Which of the crystals of space group P4/mcc has the lattice parameter a we want

Take 10 crystals of space group P4/mcc. We're looking for a lattice parameter a of 6.29 Å, to within 0.02 Å. We compute one candidate at a time, with SevenNet-0 in SevenNet 0.13.0.

What we know going in is the mean atomic mass of every candidate:

```
candidate  mean atomic mass (u)
Sr2ZrRuO6                  46.4
Sr2ZrTiO6                  41.0
Sr2NiTeO6                  45.8
Sr2HfTiO6                  49.8
La2ScAlO6                  44.6
Sr2HfRuO6                  55.1
Sr2NbRuO6                  46.5
Nb4NiSn                    91.5
Sr2RuSnO6                  49.1
Nb4NiSi                    76.4
```

For crystals of space group P4/mcc, a higher mean atomic mass mostly goes with a larger lattice parameter a. That is what earlier results show. So it guides our choice. We start with Sr2HfRuO6. Its lattice parameter a comes out at 5.68 Å. Too low. So next we want a higher mean atomic mass. That's Nb4NiSn, at 91.5 u. It gives 6.30 Å. That is within the tolerance of the target. So we have found it, after two runs.